### Which of the crystals that contain aluminium reaches the wanted density?

Our aim is a crystal with a density of 5.7 g/cm³, within 0.2 g/cm³, among 12 crystals that contain aluminium. We calculate candidates one after the other with PBEsol in SIESTA 5.4.2. Below, we list the mean atomic mass of each candidate, available before the search.

```
candidate          mean atomic mass (u)
AlWSe4 (Cmmm)                        88
ZrAlNi2 (Heusler)                    59
Al2In2Sb3N (Cmm2)                    83
MgAl10In (C2/m)                      34
AlW4S8 (F-43m)                       78
GaAlAs2 (P3m1)                       62
CaAl2 (I4/mmm)                       31
YSc2AlN4 (P2/m)                      33
BaCaAl8 (Cmmm)                       39
Al3CoPtRh (Immm)                     73
TiTa2Al9 (C2/m)                      54
BaAlGeF (P4/nmm)                     64
```

Among crystals that contain aluminium, a higher mean atomic mass mostly goes with a higher density, according to earlier results. The search uses this to pick candidates. The search begins with ZrAlNi2. Its density is 7.0 g/cm³. To bring the value down, we take BaCaAl8, a crystal with a lower mean atomic mass of 39 u. The result is 3.0 g/cm³. By linear estimate from the last two results, the target lies near a mean atomic mass of 52 u. The closest remaining candidate, TiTa2Al9 at 54 u, gives 5.8 g/cm³. This crystal meets the criterion, and the search closes.